The objective is a density of 6.026 g/cm³ for Zn3CdHgSe5 (Imm2), to within 0.006 g/cm³, by adjusting the biaxial strain in the (001) plane. Each run is a PBEsol calculation in VASP 6.6.1. Calculations are available only at the following settings: 0, +1, +2 and +3 %.

At 0 %, the initial run gives 6.068 g/cm³. With the result too high, the next setting is chosen on the side indicated by physics: stretching a crystal usually lowers its density. The run at +1 % returns 6.027 g/cm³. The result is close enough to the target, and the search stops after two runs.